One at a time, candidates from 8 crystals of space group I4mm are calculated with EAM in LAMMPS 22 Jul 2025 until one shows a Debye temperature of 377 K, within 3 K. The candidates and their known mean atomic masses are as follows.

```
candidate  mean atomic mass (u)
CoNiPd                     74.7
FeCoNi                     57.8
CoNiCu                     60.4
CoPdPt                    120.1
Fe2CoNi2                   57.6
FeCoPd                     73.7
CoNiPt                    104.2
Ta2W2Mo                   165.1
```

Since earlier results for crystals of space group I4mm mostly pair a higher mean atomic mass with a lower Debye temperature, the candidates are chosen accordingly.

1. For CoNiPt, the first candidate, the calculated Debye temperature is 290 K.
2. The value falls short of the target, so the search moves to a lower mean atomic mass, taking Fe2CoNi2 (57.6 u). Its result is 375 K.

It is thus the crystal that was looked for.